# Finding the biaxial strain in the (0001) plane that gives Ag (P6_3/mmc) a desired mean nearest-neighbour distance

We want to find the biaxial strain in the (0001) plane at which Ag (P6_3/mmc) has a mean nearest-neighbour distance of 2.813 Å, to within 0.006 Å, using PBEsol calculations in the unnamed code. Calculations are available only at the following settings: -4.5, -3, -1.5 and 0 %.

Starting at -3 %, the result is 2.768 Å.

With the result too low, we can rely on a simple physical fact: stretching a crystal usually moves its atoms apart. The setting that this suggests next is -1.5 %, and it gives 2.811 Å.

The result lies within the tolerance of the target value, so no further runs are needed.